This search asks at which biaxial strain in the (001) plane the density of TiO2 (Pbca) reaches 4.246 g/cm³, within 0.007 g/cm³. LDA calculations in SIESTA answer it. The data set contains runs at -1.2, 0, +1.2 and +2.4 % only.

At +1.2 %, the first calculation yields 4.195 g/cm³.

The value so far is too low. Since stretching a crystal usually lowers its density, the search moves to −1.2 %, which gives 4.295 g/cm³.

From a linear estimate through the last two points, the target lies near 0.0 %. We take 0 %, the nearest setting, and get 4.245 g/cm³.

At 0 %, with 4.245 g/cm³, the search reaches its target of 4.246 g/cm³. It takes three runs.